# Density of Al3Ga2InN6 (P3m1) and the biaxial strain in the (10-10) plane required for a given value

This entry determines, by calculations with r2SCAN in the unnamed code, the biaxial strain in the (10-10) plane that brings the density of Al3Ga2InN6 (P3m1) to 5.166 g/cm³ within 0.010 g/cm³. The settings open to calculation are restricted to -2.4, -1.6, -0.8 and 0 %.

The search begins at 0 %, which gives 5.025 g/cm³. The last value was too low, and stretching a crystal usually lowers its density. Accordingly, -0.8 % is tried next and yields 5.080 g/cm³. From the last two runs, a linear estimate puts the target at about -2.05 %. At -2.4 %, the nearest setting to this, the result is 5.190 g/cm³. With the target between the values for -2.4 % and -0.8 %, the next calculation is made at -1.6 %, yielding 5.135 g/cm³. Settings -2.4 % and -1.6 %, which are neighbours, give results either side of 5.166 g/cm³, and neither lies within the tolerance, so no setting is found. The closest result is that of -2.4 %, namely 5.190 g/cm³. A straight-line estimate puts the target at about -2.05 %.

For reference, the runs are set out below in the order in which they were made.

```json
[
  {"strain (%)": 0, "density (g/cm³)": 5.025},
  {"strain (%)": -0.8, "density (g/cm³)": 5.080},
  {"strain (%)": -2.4, "density (g/cm³)": 5.190},
  {"strain (%)": -1.6, "density (g/cm³)": 5.135}
]
```